### Determination of the share of In replaced by Ga at which InN (wurtzite) attains a given entropy at 298 K

At what share of In replaced by Ga does the entropy at 298 K of InN (wurtzite) come to 20.4 J/(K·mol of atoms)? A result within 0.3 J/(K·mol of atoms) is accepted, and each run is made with PET-OMAD-S in UPET. The settings at which a calculation may be performed are restricted to 0, 25, 50, 75 and 100 %.

A first run is made at 0 %, and a value of 23.5 J/(K·mol of atoms) is obtained. The first run was made at the extreme setting, and the value obtained is too high. Only settings on one side remain, so 25 % is taken next. It gives 21.9 J/(K·mol of atoms). The linear estimate from the last two runs is about 48 %. Since 50 % is the nearest available setting, it is chosen, and it gives 20.2 J/(K·mol of atoms). Since this lies within the tolerance, no further run is needed.